Task: among 15 crystals that contain germanium, find one with a formation energy of -1.8976 eV/atom, within 0.1000 eV/atom. The formation energy is calculated one candidate at a time with PBEsol in Quantum ESPRESSO. Below, the mean nearest-neighbour distance of each candidate, taken from earlier calculations.

| candidate | mean nearest-neighbour distance (Å) |
|---|---|
| Si2GeC (P-4m2) | 2.06 |
| Si2GePbO8 (P3m1) | 1.68 |
| MgGeO3 (Pnma) | 1.92 |
| LiAgGeN2 (P-4m2) | 2.01 |
| Mg3ZnGe2O8 (R-3m) | 1.87 |
| Ge5SnN8 (I-4) | 1.86 |
| CdGeN2 (P3m1) | 1.92 |
| Mg2GeO4 (I-42d) | 1.83 |
| Ge3N2 (R3m) | 2.11 |
| Si12GeSn (R3m) | 2.37 |
| AlInGeSnO6 (R3) | 1.96 |
| AlCo4Ge3 (R3) | 2.35 |
| SiGe2SnO8 (C2) | 1.72 |
| Ru8Ge2BP (I4mm) | 2.28 |
| La2Zn6Ge2Sn (Amm2) | 2.65 |

The choice rests on earlier results for crystals that contain germanium. There, the formation energy is mostly higher where the mean nearest-neighbour distance is larger.

First up: Si2GeC. Result: 0.2778 eV/atom.

The last result is above the target, so the search moves to a smaller mean nearest-neighbour distance. SiGe2SnO8, with 1.72 Å, gives -1.8873 eV/atom.

With this result, the crystal sought is identified.